The question was at which biaxial strain in the (001) plane the Poisson's ratio of HfSiC2 (P-4m2) reached 0.410, within 0.005. It was answered with PBEsol calculations in Quantum ESPRESSO 7.5. Runs were available for -1, 0, +1 and +2 %, and only for these.

Starting at 0 %, the calculation returned 0.401. Since the result was too low and a single run gave no direction, a second run followed at +1 %. The result was 0.383. The direction of the last step was wrong. A run at −1 %, on the other side, gave 0.424. The closest result was 0.401, obtained with 0 %. No setting fell within the tolerance: the neighbouring settings −1 % and 0 % gave results on either side of 0.410, and a straight line between them reached it at about −0.4 %.